**Screening crystals that contain scandium for a given volume per atom**

This search runs through 12 crystals that contain scandium one at a time, calculating the volume per atom with LDA in Quantum ESPRESSO, until one gives 10.4 Å³ within 0.2 Å³.

The following table gives the mean atomic mass of each candidate, known before the search.

```
candidate	mean atomic mass (u)
ScAlCO (R-3m)	24.99
ScGaInN3 (C2/m)	45.25
ScZr2B6 (R-3m)	32.47
ScAlRh2 (P4/mmm)	69.44
ScAlGaN3 (P3m1)	30.61
Sc3GaN4 (P4/mmm)	32.58
ScCrMo2 (P2/m)	72.21
ScAlN2 (R-3m)	24.99
ScHfNi4Si4 (Cmmm)	57.06
ScAlCu2 (Heusler)	49.76
YSc5N6 (P-3m1)	33.14
ScBO3 (R-3c)	20.75
```

Among crystals that contain scandium, a higher mean atomic mass has mostly gone with a larger volume per atom in earlier results. The search uses this as a guide. The calculation for ScCrMo2 comes first and yields 14.8 Å³. Above target, so the next candidate is Sc3GaN4, with a lower mean atomic mass of 32.58 u. It gives 10.5 Å³. The search ends with this crystal.